Which of 13 crystals that contain tin has a minimum direct gap of 1.90 eV, within 0.06 eV? The minimum direct gap is calculated with LDA (VWN) in FLEUR MaX-R8.1, one candidate at a time. Geometries: relaxed earlier with PBE+D3(BJ).

Candidates and their mean atomic masses, known in advance:

| candidate | structure | mean atomic mass (u) |
|---|---|---|
| ZnSnO2 | P4/nmm | 54.0 |
| Sn3Se2S4 | Cm | 71.4 |
| Sn4Se3S5 | P3m1 | 72.7 |
| MgSnO2 | P4mm | 43.8 |
| SnO2 | P6_3mc | 50.2 |
| SnO | Pmn2_1 | 67.4 |
| Sn3SeS5 | P3m1 | 66.2 |
| ZrSn4S10 | P-3m1 | 59.1 |
| PtSnSe2S2 | Pm | 89.3 |
| TiSnS4 | P-3m1 | 49.1 |
| HfSnSe4 | P-3m1 | 102.2 |
| Zr2PtSnS8 | C2/m | 62.7 |
| MgSnO2 | Imma | 43.8 |

Earlier results for crystals that contain tin show that those with a higher mean atomic mass mostly have a smaller minimum direct gap. This trend, which holds for crystals that contain tin, was used to guide the choice.

The first candidate is Sn4Se3S5. Its minimum direct gap comes out as 0.76 eV. Since the result is too low, MgSnO2 (P4mm) follows, its mean atomic mass being lower at 43.8 u. It gives 1.89 eV. The crystal sought is therefore this one. No further candidates were examined.